This search covers 11 crystals that contain tellurium. The target mean nearest-neighbour distance is 2.84 Å, with a tolerance of 0.04 Å. One candidate at a time is calculated with TPSS, using VASP.

The following table gives one known value per candidate, the mean atomic mass.

| candidate | mean atomic mass (u) |
|---|---|
| Cd2TeS (R3m) | 96 |
| Hf2TeN2 (P-3m1) | 103 |
| FeTe2 (Pnnm) | 104 |
| ZnTe (zinc blende) | 96 |
| PbTe (rock salt) | 167 |
| Zn3PbTe4 (P-43m) | 114 |
| In2TeSe (P4/mmm) | 109 |
| MgPb2TeO6 (Fm-3m) | 66 |
| Pb6TeSe2S3 (P4/mmm) | 135 |
| CdTe (zinc blende) | 120 |
| SrTe (rock salt) | 108 |

Within crystals that contain tellurium, crystals with a higher mean atomic mass mostly show a larger mean nearest-neighbour distance. This comes from earlier results. It guides which candidate we try.

MgPb2TeO6 is the first candidate. It gives a mean nearest-neighbour distance of 2.12 Å. Since the result is too low, the next candidate has a higher mean atomic mass. It is Zn3PbTe4, whose mean atomic mass is 114 u. The calculation gives 2.75 Å. A linear estimate from the last two results points to a mean atomic mass of about 121 u. The closest remaining candidate is CdTe, with 120 u. Its result is 2.86 Å. The value meets the target of 2.84 Å. The search ends with this crystal.